For Ge3Sn (P3m1), we look for the biaxial strain in the (11-20) plane that brings the volume per atom to 25.538 Å³, within 0.030 Å³. The runs are done with LDA in VASP. Runs can only be done at 0, +0.5, +1 and +1.5 %. Nothing in between is available.

The search begins at 0 %, with a result of 24.984 Å³. We know that stretching a crystal usually gives it more volume. With the value so far too low, the next setting to try is +1 %. It gives 25.342 Å³.

A straight line through the last two runs reaches the target at about +1.55 %. The nearest available setting is +1.5 %, which gives 25.523 Å³. This lies within the tolerance, and the search ends.